We set out to find which biaxial strain in the (001) plane gives VIr (P4/mmm) a maximum zone-centre phonon frequency without LO shift of 241.1 cm⁻¹, within 0.9 cm⁻¹, by calculating with PBE in SIESTA 5.4.2. The choice is limited, as the calculations can be carried out only at -0.75, 0, +0.75 and +1.5 %.

At 0 %, the starting point, the result is 237.9 cm⁻¹.

So far the value is too low, and with a single run there is no telling which direction helps. At +1.5 %, the second run gives 222.7 cm⁻¹.

That was the wrong direction, so the next run is on the other side, at −0.75 %, and gives 241.3 cm⁻¹.

Close enough to the target of 241.1 cm⁻¹, that result ends the search.

If we interpolate between the runs, the setting for exactly 241.1 cm⁻¹ is about −0.706 %.